Finding the pressure that gives LaYGa2O6 (P4/mmm) a target volume per atom

Here the goal is a volume per atom of 11.517 Å³ for LaYGa2O6 (P4/mmm), to within 0.020 Å³, by adjusting the pressure. I did the calculations with PBE in VASP 6.6.1. The only settings I can do runs at are 0, 2, 4 and 6 GPa.

First I tried 0 GPa. That gives 11.636 Å³. The current value is too high. I went to 4 GPa because pressure lowers the volume per atom, and that run returned 11.393 Å³. Fitting a straight line to the last two points puts the target near 2.0 GPa, so I ran the closest available setting, 2 GPa, and got 11.512 Å³. This is close enough to 11.517 Å³, so no further runs were needed.